**Thickness of a film with (110) faces as a route to a target minimum direct gap in InSb (zinc blende)**

The question is at which thickness of a film with (110) faces the minimum direct gap of InSb (zinc blende) reaches 0.77 eV, within 0.04 eV. Calculations with r2SCAN in VASP 6.6.1 answer it. The crystal structures had been relaxed beforehand with PBE. Calculations are available only at 4.7, 7, 9.3 and 11.7 Å, so the answer must be chosen from these settings.

The search begins at 9.3 Å with a value of 0.98 eV.

With the value above the target and no slope available from one run, a second run is made at 11.7 Å, giving 0.78 eV. This agrees with the target of 0.77 eV within the tolerance, so the search ends after two runs.